This section determines the share of Pb replaced by Hf at which the lattice parameter c of PbO2 (rutile) reaches 3.2664 Å, within 0.0090 Å, using r2SCAN+rVV10 calculations in the unnamed plane-wave code. Runs can be carried out at 0, 25, 50, 75 and 100 %, and at no other setting.

The search begins at 50 %, where the result is 3.3315 Å. As the value exceeds the target and the direction of change is not yet known, a further run at 100 % is made. It yields 3.2164 Å. The last two runs, joined by a straight line, point to roughly 78 %. At 75 %, the closest setting that can be used, the result is 3.2612 Å. This is within the tolerance, and the search ends after three runs.